Which of 11 point defects in crystals that contain oxygen has a maximum gap near the Fermi level of 0.84 eV, to within 0.10 eV? To answer this, the maximum gap near the Fermi level is calculated for individual candidates in turn, using PBEsol in Quantum ESPRESSO 7.5. The following table summarises the distance to the site's neighbours of the candidates, taken from earlier calculations.

| candidate | crystal structure | defect | mean distance to neighbours (Å) |
|---|---|---|---|
| MgZn2CdO4 | Pm | N-doped, cell of 32 atoms | 2.051 |
| ScTaSi2O8 | I-4m2 | Sb-doped, cell of 36 atoms | 1.929 |
| Ba2SiO4 | Pnma | N-doped, cell of 28 atoms | 1.723 |
| IClO | R-3 | F-doped, cell of 36 atoms | 2.315 |
| KBe2BO3F2 | R32 | N-doped, cell of 36 atoms | 1.436 |
| GaHO2 | Pnma | 25% Pb | 2.313 |
| ZrSO | P2_13 | Cl-doped, cell of 24 atoms | 2.908 |
| Si3GeO8 | Cmmm | 16.7% Sb | 2.040 |
| In2O3 | R-3c | 12.5% Cd | 2.267 |
| YTaO4 | P2_1 | Hf-doped, cell of 24 atoms | 2.160 |
| SnO2 | I4_1/amd | F-doped, cell of 30 atoms | 2.258 |

For point defects in crystals that contain oxygen, earlier results indicate that the maximum gap near the Fermi level is mostly smaller where the distance to the site's neighbours is larger. This trend is used to select the next candidate. A first calculation, for N-doped KBe2BO3F2, gives 4.16 eV. The result lies above the target, so F-doped IClO is taken next because of its larger distance to the site's neighbours of 2.315 Å. It gives 0.83 eV. This crystal matches the target of 0.84 eV within the tolerance. The search ends after two runs.